# Searching crystals of four elements for a target Debye temperature

Which of 13 crystals of four elements has a Debye temperature of 246.0 K, within 20.0 K? We calculate the Debye temperature candidate by candidate with PET-OMat-S in UPET. Before the search starts, we list the volume per atom of each candidate from earlier calculations.

| candidate | volume per atom (Å³) |
|---|---|
| Al2GaAsN2 (I-4m2) | 14.450 |
| VWSi2Ge2 (Amm2) | 14.248 |
| CuAgAu2Sn2 (Immm) | 19.832 |
| Na4Au2SbAs (Amm2) | 24.966 |
| Ca2TiCoO6 (P4/mmm) | 11.059 |
| ZrCrCN (R3m) | 10.779 |
| NbMoSiC (P3m1) | 13.267 |
| GaB5As3P3 (P3m1) | 14.065 |
| ZrTiMo2O8 (C222) | 13.329 |
| Ni3Sn2BiSb (Pm) | 19.118 |
| Co2NiCu11Pt2 (I4/mmm) | 12.186 |
| AlInB2Sb4 (Cm) | 25.339 |
| LiTiFePt (F-43m) | 13.316 |

Among crystals of four elements, a larger volume per atom has mostly gone together with a lower Debye temperature in earlier results, and the search makes use of this.

The first candidate is Co2NiCu11Pt2, and its Debye temperature comes out as 334.2 K. Since the result is too high, we go to a larger volume per atom: Al2GaAsN2, at 14.450 Å³, gives 480.7 K. For Al2GaAsN2 the value moves the wrong way. The volume per atom guides the search only in part, and we continue. To lower the result, we pick CuAgAu2Sn2, whose volume per atom is larger at 19.832 Å³. The calculation gives 178.1 K. The last two results define a line that meets the target at a volume per atom of roughly 18.624 Å³. We choose Ni3Sn2BiSb, with 19.118 Å³, and get 249.0 K. The result lies within the tolerance. We take this crystal as the answer and end the search.